Searching crystals that contain cobalt for a given net spin moment per atom

This brief searches 10 crystals that contain cobalt for one whose net spin moment per atom is 1.39 μB, to within 0.04 μB. Each candidate is calculated in turn with rSCAN, using GPAW 26.7.0. These calculations start from structures that had already been relaxed with PBE.

For each candidate, the density of states near the Fermi level is already available from earlier calculations.

| candidate | DOS within 0.2 eV of the Fermi level (states/eV per atom) |
|---|---|
| CoPt (P4/mmm) | 0.780 |
| CoNiCu2 (P3m1) | 0.712 |
| Co3Ni2Ag (P-3m1) | 0.981 |
| FeCoNi2B4 (Pmm2) | 0.336 |
| AlCo (WC type) | 0.496 |
| MnCoB2 (Amm2) | 0.537 |
| LaCo2As2 (I4/mmm) | 0.557 |
| Co3Ni2Cu (P-3m1) | 0.875 |
| CoRh (CsCl type) | 0.699 |
| CoRh (WC type) | 0.821 |

Within crystals that contain cobalt, those with a higher density of states near the Fermi level have mostly shown a larger net spin moment per atom in earlier results, and this guides the search.

1. First in line is FeCoNi2B4, with a calculated value of 0.23 μB.
2. The value falls short of the target, so the next choice is CoRh (WC type), whose density of states near the Fermi level is higher at 0.821 states/eV per atom. Its result is 1.37 μB.

The result is close enough to 1.39 μB, so this crystal is the one the search was looking for.